## Screening crystals of space group Imm2 that contain oxygen for a given band gap

Among 10 crystals of space group Imm2 that contain oxygen, which one comes to a band gap of 3.377 eV, within 0.100 eV? To find out, LDA calculations are run in SIESTA, one crystal at a time. Structural relaxation was done first, with PBEsol, and the calculations here were run on the resulting structures.

The table below gives the known mean atomic mass of each candidate.

```
candidate  mean atomic mass (u)
TiNbO4                     34.1
MgZrAl2O6                  26.5
ZrAl2PbO6                  44.8
SiGeO4                     27.5
Ti3GeO4                    35.0
BaCaTi2O6                  36.9
Ti3SnO4                    40.8
BaSrCuO3                   56.1
CaZrAl2O6                  28.1
Ti3SiO4                    29.5
```

To choose among the candidates, we use what earlier results show for crystals of space group Imm2 that contain oxygen: a higher mean atomic mass mostly comes with a smaller band gap. We start with Ti3SiO4. Its band gap comes out as 0.000 eV. The value falls short, so the next choice is SiGeO4, with a lower mean atomic mass of 27.5 u. It comes out at 2.643 eV. A straight line through the last two results puts the target at a mean atomic mass of about 26.9 u. Of the crystals left, MgZrAl2O6 comes nearest, at 26.5 u, and gives 3.496 eV. After three runs, the search ends without a match. The results so far, together with the rule that guided the search, place the wanted mean atomic mass between 26.5 u and 27.5 u, but none of the untried candidates falls in that range. The closest result was that of MgZrAl2O6, at 3.496 eV.